The question is which strain along [11-20] under uniaxial stress gives GaInP2 (P3m1) a minimum direct gap of 0.443 eV, to within 0.010 eV. I answered it with PBEsol calculations in Quantum ESPRESSO 7.5. Runs are only available at 0, +1, +2 and +3 %.

At +2 % the result is 0.506 eV.
Too high, but one run can't show which way to move. A second run at 0 %: 0.652 eV.
Drawing a straight line through the last two results gives about +2.9 %. At +3 %, the closest setting, the result is 0.438 eV.
That is close enough, so the search stops after three runs.